**Finding the number of layers that gives CdH2O2 (P-3m1) a target minimum direct gap**

We search for the number of layers at which the minimum direct gap of CdH2O2 (P-3m1) reaches 3.56 eV within 0.02 eV, computing each run with HSE06@PBE in GPAW 26.7.0. A relaxation with r2SCAN+rVV10 precedes these calculations and fixes the structures. Runs are possible only at 1, 2, 3 and 4 layers, and the search therefore stays within this set.

We start at 2 layers and obtain 3.66 eV. The result exceeds the target. We test 4 layers to learn which way the value moves and get 3.51 eV. Since the results at 2 layers and 4 layers bracket the target, we choose 3 layers, which lies in between, and obtain 3.56 eV. That meets the tolerance, so no further run is needed.